Searching crystals of space group C2/m for a crystal with a wanted band gap

Which of 10 crystals of space group C2/m has a band gap of 2.5 eV, within 0.2 eV? We calculate the band gap one candidate at a time with r2SCAN in the unnamed code. The table below gives the known mean atomic mass of every candidate.

```
candidate  mean atomic mass (u)
N                         14.01
CuCl2                     44.82
TaSb2                    141.49
Pb                       207.20
MgO                       20.15
MoTe2                    117.05
HgC2S2N2                  45.25
Na                        22.99
K2MoO4                    34.02
Hg                       200.59
```

Earlier results for crystals of space group C2/m show that those with a higher mean atomic mass mostly have a smaller band gap, which guides our choice among them.

Starting with K2MoO4, we obtain a band gap of 4.8 eV.

To bring the value down, the search moves to a higher mean atomic mass and takes MoTe2 (117.05 u), which gives 1.0 eV.

The result is below the target. Next is HgC2S2N2, with a lower mean atomic mass of 45.25 u, giving 2.6 eV.

The search ends here, since this crystal is the one that matches 2.5 eV.